Finding the biaxial strain in the (110) plane at which Nd2SbO2 (I4/mmm) reaches a target volume per atom

We seek the biaxial strain in the (110) plane at which the volume per atom of Nd2SbO2 (I4/mmm) reaches 22.44 Å³ within 0.07 Å³, using calculations with PET-OMat-S in UPET. Runs exist for -2, -1, 0, +1 and +2 % and for no other setting.

A first run at 0 % gives 22.12 Å³. The current value is too low, and stretching a crystal usually gives it more volume. Accordingly, +1 % is tried next and yields 22.45 Å³. The target of 22.44 Å³ is thus met within tolerance, after two runs.